For Ga2InP3 (Cm), the share of P replaced by As is sought at which the mean nearest-neighbour distance comes to 2.4528 Å, with a tolerance of 0.0050 Å. Each run uses SevenNet-l3i5 as implemented in SevenNet. The available runs are restricted to the settings 0, 16.7, 50, 83.3 and 100 %.

The search starts at 83.3 %, where the result is 2.4853 Å.

The result lies above the target. To establish the direction, a second calculation is carried out at 100 %, which yields 2.5212 Å.

The direction of the last step was wrong. A run at 50 %, on the other side, gives 2.4506 Å.

At 50 % the result is 2.4506 Å, which meets the target of 2.4528 Å. The search took three runs.